# Search among crystals of space group P2_1/c for a specified bulk modulus

For a set of 9 crystals of space group P2_1/c, a candidate with a bulk modulus of 46.09 GPa, within 5.00 GPa, was sought. The calculations were performed with UPET 0.3.1 and PET-MAD-S 1.6, one candidate at a time. The following table lists the candidates together with their formation energy, taken from earlier calculations.

```
candidate  formation energy (eV/atom)
Al4RuOs                        -0.629
AuP2                           -0.065
WMoC                           -0.103
BeInN                          -0.472
CaBeS4                         -0.959
PdPtTe4                        -0.270
LiScBr2N2                      -1.151
BeCuN                          -0.451
Na3LuF6                        -3.549
```

Candidates were selected with the help of earlier results for crystals of space group P2_1/c, which show that a higher formation energy mostly coincides with a higher bulk modulus. A value of 296.47 GPa was obtained for the first candidate, WMoC. The value being above the target, the next candidate was Na3LuF6, which has a lower formation energy (-3.549 eV/atom). It gave 44.70 GPa. Agreement within the tolerance was thereby obtained, and the search among the crystals was ended after two runs.